To find out which biaxial strain in the (110) plane brought the mean nearest-neighbour distance of Ba2LuCu3O6 (P4/mmm) to 2.0665 Å (within 0.0008 Å), I did a series of calculations in the unnamed plane-wave code with r2SCAN. The calculations could only be run at -2, -1, 0, +1 and +2 %.

The first run, at 0 %, gave 2.0648 Å. Since stretching a crystal usually moves its atoms apart and the current value was too low, the next run went to +2 %. That run gave 2.0689 Å. The last two runs, joined by a straight line, pointed to about +0.8 %. The closest setting I could use was +1 %, and it gave 2.0668 Å. With that run inside the tolerance, the search was complete after three runs.